At which pressure does the maximum atomic spin moment of Co7Pd6Pt (P4/mmm) reach 1.79 μB, within 0.01 μB? I answer this with PBEsol calculations in VASP 6.6.1. Runs are possible at 0, 4, 8, 12 and 16 GPa, and at no settings outside this list.

I start at 0 GPa, which gives 1.88 μB.

Because the first run, at the end of the range, gave a value that was too high, I could only move in one direction. I chose 8 GPa and obtained 1.83 μB.

The straight line through the last two results crosses the target at about 14.4 GPa. At the nearest setting, 16 GPa, I get 1.79 μB.

That is within the tolerance, so the search stops here.

The following table gives the complete sequence of runs, in the order I ran them.

| pressure (GPa) | max. spin moment of an atom (μB) |
|---|---|
| 0 | 1.88 |
| 8 | 1.83 |
| 16 | 1.79 |